Which share of Se replaced by S gives ZrSe2 (CdI2 type) a density of 3.820 g/cm³, within 0.080 g/cm³? To find out, we calculate the density with r2SCAN+D3(BJ) in VASP at several settings. The choice is restricted to 0, 25, 50, 75 and 100 %, since these are the only settings at which a run can be made.

Starting at 0 %, we find 5.403 g/cm³. An extreme setting was used first, and it produced a value above what we want. The search can only go one way from there. The next run, with 25 %, gives 5.019 g/cm³. The last step went the right way but not far enough, so we go on to 75 %. This gives 4.216 g/cm³. Drawing a straight line through the last two results, we expect the target at roughly 100 %. We run at 100 %, the closest available setting, and obtain 3.788 g/cm³. The search is finished, since this value is close enough to 3.820 g/cm³. It took four runs.

All of these runs are gathered in the table that follows, listed in the order in which they were done.

| share replaced (%) | density (g/cm³) |
|---|---|
| 0 | 5.403 |
| 25 | 5.019 |
| 75 | 4.216 |
| 100 | 3.788 |